**Finding the biaxial strain in the (001) plane that gives ZrSiO4 (I4_1/amd) a target in-plane stress**

The question is which biaxial strain in the (001) plane gives ZrSiO4 (I4_1/amd) an in-plane stress of -4.80 GPa, within 0.80 GPa. Runs at several settings with rigid-ion Morse in LAMMPS answer it. For reference, the available settings are -1.5, -0.75, +0.75 and +1.5 %, and no others.

At +1.5 %, the first calculation yields 7.75 GPa. So far the result is too high, and more stretching needs more tensile stress. The search therefore continues with +0.75 %, and the value becomes 4.03 GPa.

A linear estimate based on the two most recent runs points to about -1.03 %. Running at the nearest setting, -0.75 %, gives -4.34 GPa. With this, the target of -4.80 GPa is reached within the tolerance, and no further runs are needed.